The aim is to find the biaxial strain in the (0001) plane at which the strain normal to the plane of Hf2TiC3 (P-3m1) reaches -0.354 %, within 0.080 %. This is determined by a series of PBE calculations in Quantum ESPRESSO. Calculations are available only at the following settings: -1.5, -0.75, +0.75 and +1.5 %.

The search begins at +1.5 %, where the result is -0.818 %.

The result up to this point is too low. Given that a crystal that is stretched in a plane usually gets thinner across it, the setting +0.75 % is examined next. It gives -0.406 %.

The result lies within the tolerance, so the search is concluded.